Which of 11 crystals of space group C2/m has a volume per atom of 18.5 Å³, within a tolerance of 0.2 Å³? To answer this, the volume per atom is computed for each candidate in turn with MACE-MPA-0 in MACE.

The table below gives the mean atomic mass, known in advance, for every candidate.

| candidate | mean atomic mass (u) |
|---|---|
| Sr2ZrSnO6 | 48.1 |
| Mg5CdO6 | 27.5 |
| Co7Cu | 59.5 |
| Sc5AlN6 | 28.0 |
| Ni2AsP | 55.8 |
| Pb6C5 | 118.5 |
| AlGa4N5 | 37.6 |
| Mg5ZnO6 | 23.6 |
| Mg5HgO6 | 34.8 |
| PdRu | 103.7 |
| FeRuSb2O6 | 49.6 |

In crystals of space group C2/m, a higher mean atomic mass has usually been associated with a larger volume per atom. This observation, limited to crystals of space group C2/m, guides the order in which candidates are examined.

The first candidate is Mg5CdO6, and its volume per atom comes out at 10.4 Å³. This result is too low, so a crystal with a higher mean atomic mass is taken next: Pb6C5, whose mean atomic mass is 118.5 u. It gives 18.6 Å³. The value lies within the tolerance of the target, and the crystal sought has been identified after two runs.